### TiMoSi4 (F222): finding the strain along [001] under uniaxial stress that gives the wanted volume per atom

We calculate the volume per atom of TiMoSi4 (F222) with PBE in VASP 6.6.1 at several values of the strain along [001] under uniaxial stress, and stop when it reaches 13.99 Å³ within 0.02 Å³. At present the workflow accepts just the settings 0, +1.5, +3 and +4.5 %.

We start at +1.5 % and get 13.94 Å³. The last run leaves the value too low. It is known that stretching a crystal usually gives it more volume. Accordingly, the next run takes +4.5 %, giving 14.12 Å³. A straight line through the last two runs reaches the target at about +2.3 %. The nearest available setting is +3 %, and it gives 14.03 Å³. Between +1.5 % and +3 %, which sit next to each other among the available settings, the result crosses 13.99 Å³ without either run landing within the tolerance. The search reports +3 % as the closest, at 14.03 Å³. Linear interpolation gives about +2.3 %.